The task was to find the strain along [110] under uniaxial stress that brought the mean nearest-neighbour distance of Si5Ge3 (P-43m) to 2.385 Å, within 0.001 Å. Each run was a SevenNet-0 calculation done in SevenNet. We restricted ourselves to -2.25, -1.5, -0.75 and 0 %, because no calculations could be carried out at any other setting.

We started at 0 % and got 2.389 Å. At this point the value was too high. We knew that stretching a crystal usually moves its atoms apart, so we chose -0.75 % as the next setting, on the side that this pointed to. It gave 2.385 Å. The value lay within the tolerance, and the search was complete after two runs.